### How we picked a crystal by its effective hole mass from crystals of space group R3m

The question was which of 12 crystals of space group R3m had an effective hole mass of 1.39 mₑ, within 0.05 mₑ. We calculated the effective hole mass one candidate at a time, with r2SCAN in the unnamed code. From earlier calculations we already had the band gap of each candidate, listed below.

| candidate | band gap (eV) |
|---|---|
| TiSnPb2O6 | 2.928 |
| Mg2Cd2TeS3 | 0.780 |
| MgCd4Te4Se | 1.028 |
| LiCSN | 4.770 |
| AlGa4Sb5 | 0.539 |
| GaCdSbSe | 0.574 |
| ScInCdO4 | 1.731 |
| Ga3B2P5 | 0.843 |
| ZnAlPS | 2.565 |
| BaMgTi2O6 | 3.000 |
| Al3GaSb3P | 0.705 |
| Zn3CdSeS3 | 2.003 |

For crystals of space group R3m, earlier results suggested that when the band gap was larger, the effective hole mass was mostly larger too. That steered the choice.

First up was Mg2Cd2TeS3. Its effective hole mass was 0.35 mₑ.

The value was too low. Next came TiSnPb2O6, a crystal with a larger band gap (2.928 eV), and it gave 0.79 mₑ.

Since the result was below the target, we moved to a larger band gap and took LiCSN (4.770 eV), which gave 1.40 mₑ.

So this crystal was the one, and the search ended.